Task: find the biaxial strain in the (001) plane at which the minimum direct gap of LiBiTeO6 (Imma) reaches 0.72 eV, within 0.01 eV. Each trial is an r2SCAN calculation in the unnamed plane-wave code. Runs can only be set up at the following settings: 0, +0.5, +1 and +1.5 %.

The search begins at 0 %, which gives 0.84 eV.

Since the starting setting was an extreme one and its result came out too high, the search can only move in one direction. Trying +1 % gives 0.76 eV.

Drawing a straight line through the last two results gives an estimate of about +1.50 %. We run at +1.5 %, the nearest available setting, and get 0.72 eV.

That is close enough to 0.72 eV to lie within the tolerance, so the search stops after three runs.